# BN (single layer): adjusting biaxial strain in its plane to reach a target electron affinity

This search concerns BN (single layer): which biaxial strain in its plane gives an electron affinity of 1.868 eV, within 0.020 eV? Each run is an LDA calculation in SIESTA. The settings available for the runs are -1.5, -0.75, 0, +0.75 and +1.5 %, and no others.

At 0 %, the first result is 1.706 eV. Since the value is too low and one run cannot tell the direction, we also run at -1.5 %. The result is 1.533 eV. The linear estimate from the last two runs puts the target near +1.40 %. We run at +1.5 %, the closest setting available, and get 1.872 eV. The result matches the target within the tolerance, so we stop here.